At which biaxial strain in the (0001) plane does the band gap of YAl3Ga2N6 (P3m1) reach 0.25 eV, within 0.03 eV? Calculations with revPBE in SIESTA answer this. The structures used here come from an earlier relaxation with PBEsol. The available settings are -3.6, -2.4, -1.2 and 0 %, and no other values can be run.

We start at −1.2 %. The result is 0.50 eV. Too high so far. To learn which way the value moves, we make a second run at −3.6 %, which gives 0.00 eV. A straight line through the last two runs reaches the target at about −2.4 %. The nearest available setting is −2.4 %, which gives 0.26 eV. That result is close enough to 0.25 eV, and the search stops after three runs.